This page records a search among 9 crystals that contain lead for a longitudinal speed of sound of 4.1 km/s, within 0.1 km/s. Each candidate is calculated in turn with PBEsol in VASP 6.6.1. Already available for all candidates is the mean atomic mass, as listed below.

<table>
<tr><th>candidate</th><th>mean atomic mass (u)</th></tr>
<tr><td>CdPb (P4/mmm)</td><td>159.8</td></tr>
<tr><td>Li4PbSe2I2 (P4/mmm)</td><td>71.9</td></tr>
<tr><td>HgPb3F8 (Pm-3m)</td><td>81.2</td></tr>
<tr><td>SrW2PbO8 (I-4)</td><td>65.9</td></tr>
<tr><td>Ge2PbC3 (P3m1)</td><td>64.7</td></tr>
<tr><td>Ca3PbSe4 (Pm-3m)</td><td>80.4</td></tr>
<tr><td>GePbC2 (P-4m2)</td><td>76.0</td></tr>
<tr><td>Ba2SnPbO6 (P4/mmm)</td><td>69.7</td></tr>
<tr><td>SrTi2PbO6 (Pmm2)</td><td>48.7</td></tr>
</table>

The candidates were chosen with the help of a trend seen in earlier results for crystals that contain lead: where the mean atomic mass is higher, the longitudinal speed of sound is mostly lower.

1. A first calculation for SrTi2PbO6 yields 5.8 km/s.
2. The value lies above the target, and a candidate with a higher mean atomic mass is taken: HgPb3F8 (81.2 u), which gives 3.7 km/s.
3. Following a straight line through the last two results, a mean atomic mass of about 75.0 u should fit. GePbC2, with 76.0 u, is the nearest remaining and gives 5.5 km/s.
4. Since the value is too high, a higher mean atomic mass is looked for. Ca3PbSe4 (80.4 u) is chosen and gives 4.3 km/s.

Search outcome: no match. According to the guiding rule and the values computed so far, the wanted crystal should have a mean atomic mass in the range 80.4 u to 81.2 u. No candidate left untested falls within this range. The closest value, 4.3 km/s, was given by Ca3PbSe4.